At which pressure does the density of AlBN2 (P3m1) reach 3.377 g/cm³, within 0.010 g/cm³? Calculations with AM05 in VASP 6.6.1 should answer this. The choice is limited to 0, 4, 8 and 16 GPa. Settings in between can't be run.

We start at 0 GPa and get 3.331 g/cm³.

So far the result is too low. We know that pressure raises the density. That points to 4 GPa, which gives 3.383 g/cm³.

The search ends at 4 GPa, where 3.383 g/cm³ is close enough to 3.377 g/cm³.